The task is to find which of 13 films with (0001) faces has a surface energy of 0.34 J/m², within 0.07 J/m². The surface energy is calculated for one candidate at a time with r2SCAN in VASP.

Earlier calculations have already provided the mean nearest-neighbour distance of these candidates. They are listed here.

| candidate | crystal structure | film | mean nearest-neighbour distance (Å) |
|---|---|---|---|
| La(0001) | hcp | 6.0 Å | 3.568 |
| Lu2S3(0001) | R-3c | 6.0 Å | 2.511 |
| Ag(0001) | R-3m | 4.7 Å | 2.884 |
| LaCl3(0001) | P6_3/m | 8.7 Å | 2.811 |
| Ti3N2(0001) | R-3c | 9.5 Å | 2.006 |
| Na3Sb(0001) | P6_3/mmc | 14.3 Å | 3.094 |
| V3S4(0001) | P6_3/m | 8.0 Å | 2.270 |
| AlRh3(0001) | P6_3/mmc | 8.6 Å | 2.606 |
| Ga2O3(0001) | R-3c | 9.0 Å | 1.878 |
| Sb(0001) | R-3m | 18.4 Å | 2.929 |
| Al4CoIr2(0001) | R-3m | 13.3 Å | 2.485 |
| Mg2PtSn(0001) | P6_3/mmc | 16.9 Å | 2.711 |
| Y2O3(0001) | P-3m1 | 17.4 Å | 2.273 |

Earlier results for films with (0001) faces show that those with a larger mean nearest-neighbour distance mostly have a lower surface energy. This guides which candidate to try next.

For the first candidate, Lu2S3(0001), the calculation gives 1.03 J/m².

The result is above the target. We move to a crystal with a larger mean nearest-neighbour distance, Sb(0001) at 2.929 Å, and obtain 0.16 J/m².

Fitting a straight line to the last two results places the target at a mean nearest-neighbour distance of about 2.843 Å. LaCl3(0001), at 2.811 Å, is the closest of those left, and its result is 0.38 J/m².

Its result is within the tolerance, so the search stops here with this crystal as the answer.